**Finding the strain along [001] under uniaxial stress that gives SrRuO3 (I4/mcm) a chosen maximum atomic spin moment**

Here we look for the strain along [001] under uniaxial stress at which the maximum atomic spin moment of SrRuO3 (I4/mcm) equals 1.36 μB, within 0.01 μB, based on PBE calculations in VASP 6.6.1. Runs are available only at the following settings: 0, +1, +2 and +3 %.

A first run at 0 % yields 1.27 μB. The search started at one end of the range of settings. That first value was too low, so the search has to head the other way. Trying +2 % gives 1.33 μB. The last two runs, joined by a straight line, give an estimate of about +3.0 %. The next run therefore goes to +3 %, the nearest available setting, giving 1.36 μB. That falls within the tolerance, which completes the search in three runs.